At what shear strain between [001] and [100] does the mean nearest-neighbour distance of Si2GeSnO8 (Immm) come to 1.8335 Å, to within 0.0009 Å? I looked for it with PBE, run in CP2K. At the moment the only settings I can compute are 0, +1.5, +3 and +4.5 %.

The first run, at +1.5 %, gives 1.8408 Å. This is too high. I needed a second point to see the direction. At 0 % I get 1.8452 Å. The linear estimate from the last two runs is about +4.0 %. I used +4.5 %, the closest setting, and got 1.8318 Å. The results at +1.5 % and +4.5 % bracket the target. The next run was at +3 %, in between, and gives 1.8365 Å. The search ends without a match. The results for +3 % and +4.5 % bracket 1.8335 Å, and there is no setting between these two. Still, neither is close enough. I would report +4.5 %, which gives 1.8318 Å and is the closer of the two. A linear estimate puts the crossing at about +4.0 %.